**The minimum direct gap of crystals that contain magnesium: a targeted search**

Among 9 crystals that contain magnesium, a crystal is sought whose minimum direct gap equals 1.41 eV to within 0.07 eV. Candidates are calculated one after the other with PBE in Quantum ESPRESSO.

The volume per atom of each candidate is known from earlier calculations and is listed below.

```
candidate,volume per atom (Å³)
MgTiO3 (R3m),12.08
MgAl2O4 (R3m),9.72
Mg5Te3Se2 (R3m),31.30
MgZnSe2 (R3m),25.15
SrMg2FeH8 (P-3m1),9.59
MgTiCu2O4 (C2/m),11.67
MgCdGe2O6 (R3),10.92
BaMg2Sb2 (P-3m1),32.97
MgZnPbS3 (Imm2),20.82
```

For crystals that contain magnesium, earlier results indicate that the minimum direct gap is mostly smaller where the volume per atom is larger. The choice of the next candidate follows this.

For MgAl2O4, the first candidate, the calculated minimum direct gap is 4.38 eV. Since the value is too high, a candidate with a larger volume per atom follows, namely BaMg2Sb2 with 32.97 Å³. The calculation gives 1.44 eV. This identifies the crystal sought, after two runs.